We looked for the share of V replaced by Mo at which the mean nearest-neighbour distance of VCoSi (half-Heusler) comes to 2.3450 Å, allowing a tolerance of 0.0030 Å. Each run used PBE in VASP. Calculations are available only at the following settings: 0, 25, 50, 75 and 100 %.

The search begins at 25 %, which gives 2.3555 Å. That is too high, and one run alone does not show which way to move, so a second run was made at 75 %. It gives 2.3840 Å.

A straight-line estimate through the last two runs lands at about 7 %. Since 0 % is the nearest available setting, that was run next, giving 2.3456 Å. That meets the target within the tolerance, which ends the search after three runs.